This run series determines the pressure at which the change in volume per atom of TaAlO4 (P-4m2) reaches -3.2 %, within 0.1 %. Each run is a MACE-MPA-0 calculation in MACE. Calculations are restricted to the settings 1.5, 3, 4.5 and 6 GPa.

The search starts at 1.5 GPa. The result is -0.9 %. An extreme setting was used first. Its result is too high. This leaves the settings on one side only. The workflow selects 4.5 GPa from them and obtains -2.4 %. Fitting a straight line to the last two runs gives an estimate of 6.1 GPa. The run is made at 6 GPa, the nearest available setting. The result is -3.2 %. The target of -3.2 % is reached within the tolerance. The search stops after three runs.